For 9 crystals that contain aluminium, the effective hole mass is calculated successively with PBE in VASP 6.6.1 until one is found with a value of 0.41 mₑ, within 0.05 mₑ.

The band gaps of the candidates are known from previous calculations and are given below.

| candidate | structure | band gap (eV) |
|---|---|---|
| YSc3AlGaN6 | C2 | 1.001 |
| Al4GaAs4P | R3m | 1.246 |
| YAl2InO6 | R3 | 3.222 |
| Al2Ga2GeO8 | C2/m | 2.815 |
| AlInS3 | R32 | 1.288 |
| Sc6AlIn3N10 | Amm2 | 0.455 |
| AlGaInN3 | Cc | 1.567 |
| YSc2Al2N5 | R-3m | 0.458 |
| BaZrAl2O6 | I-42m | 3.006 |

In crystals that contain aluminium, a larger band gap has usually been associated with a larger effective hole mass. This observation, limited to crystals that contain aluminium, guides the order in which candidates are examined. The search begins with AlInS3, for which the calculation gives 0.69 mₑ. Since the value exceeds the target, the search turns to a crystal with a smaller band gap, namely YSc3AlGaN6 (1.001 eV). The result is 0.48 mₑ. This result is too high, so a crystal with a smaller band gap is taken next: YSc2Al2N5, whose band gap is 0.458 eV. It gives 0.44 mₑ. The result matches the target of 0.41 mₑ, so this crystal is the one sought, found after three runs.